For Ga4SeS3 (P3m1), the biaxial strain in the (0001) plane is varied until the density comes to 4.26 g/cm³ within 0.01 g/cm³. Runs use GPAW with PBEsol+D3. Calculations can be run at 0, +0.5, +1 and +1.5 % and at no other settings.

A first run at 0 % yields 4.35 g/cm³. The current value is too high. Since stretching a crystal usually lowers its density, the next run uses +0.5 %, which gives 4.32 g/cm³.

A straight line through the last two runs reaches the target at about +1.50 %. The nearest available setting, +1.5 %, gives 4.26 g/cm³. This meets the target 4.26 g/cm³ within the tolerance. The search ends here, after three runs.